**Screening crystals of three elements for a wanted maximum atomic spin moment**

The question here is which of 10 crystals of three elements has a maximum atomic spin moment of 1.5 μB, within 0.1 μB. We calculate the maximum atomic spin moment for one candidate at a time with RPBE in VASP.

The table below lists the density of states near the Fermi level for each candidate, as found in earlier calculations.

| candidate | structure | DOS within 0.2 eV of the Fermi level (states/eV per atom) |
|---|---|---|
| CrFeB2 | Pmc2_1 | 0.756 |
| TaCrN2 | Pmm2 | 0.465 |
| CoW2Si | F-43m | 0.501 |
| CoRe2Si | F-43m | 0.586 |
| FeNi2Pt | P3m1 | 1.217 |
| FeNi4Ru3 | R-3m | 1.437 |
| AlCu2Mo | F-43m | 0.752 |
| Fe2Co3Pd3 | P-4m2 | 0.779 |
| MnFeB2 | Pmc2_1 | 0.508 |
| Mn3AlC | Pm-3m | 0.841 |

To choose among the candidates, we lean on earlier results for crystals of three elements. In those, a higher density of states near the Fermi level mostly came with a larger maximum atomic spin moment. The first candidate is TaCrN2, and its maximum atomic spin moment comes out as 0.5 μB. Since that falls short, we go for a higher density of states near the Fermi level. Mn3AlC, with a density of states near the Fermi level of 0.841 states/eV per atom, gives 1.4 μB. The result falls inside the tolerance, so this crystal is the one we were after.